The volume per atom of GeC (P6_3/mmc) should come to 15.766 Å³, within 0.050 Å³. I searched for the pressure that does this, using r2SCAN+D3(BJ) in GPAW. The calculations can only be done at 0, 0.5, 1, 1.5 and 2 GPa, so those are the values to pick from.

First I tried 2 GPa. The result was 15.274 Å³. The value is too low. From physics, pressure lowers the volume per atom. So the next run uses 1.5 GPa. The result is 15.468 Å³. From the last two runs, a linear estimate gives roughly 0.73 GPa. So I ran 0.5 GPa, the nearest setting. That gave 15.905 Å³. Drawing a straight line through the last two points gives about 0.82 GPa. The closest I could run was 1 GPa, which gave 15.672 Å³. Neither 0.5 GPa nor 1 GPa is within the tolerance, though 15.766 Å³ lies between their results. They are neighbours, so nothing is left to try. The nearer one is 1 GPa, at 15.672 Å³. A linear estimate gives about 0.80 GPa.